Using revTPSS in VASP, we look for the pressure that brings the density of TaNb3N4 (R-3m) to 10.25 g/cm³, within 0.01 g/cm³. Here the calculation accepts only a few settings, namely 0, 2, 4 and 8 GPa.

We begin at 4 GPa, which gives 10.14 g/cm³.

So far the result is too low. We know that pressure raises the density. This points us to 8 GPa, and the run there gives 10.25 g/cm³. We are now within the tolerance, so no further run is needed. The search takes two runs in total.